Cs3RbCl4 (Cmmm): matching a target band gap by varying the strain along [010] under uniaxial stress

The task was to set the strain along [010] under uniaxial stress so that Cs3RbCl4 (Cmmm) had a band gap of 4.542 eV, within 0.006 eV. Calculations with LDA in SIESTA answered it. The geometries came from an earlier relaxation with PBE. The answer had to come from runs at -1, 0, +1 and +2 %. Those were the only settings allowed.

The first run was at 0 %. It gave 4.592 eV. The value lay above the target. One run could not tell us which way to move. At +2 %, we got 4.490 eV. A linear estimate put the target at about +1.0 %. The next run used +1 %, the nearest setting. Result: 4.544 eV. The result was close enough to the target of 4.542 eV. The search ended after three runs.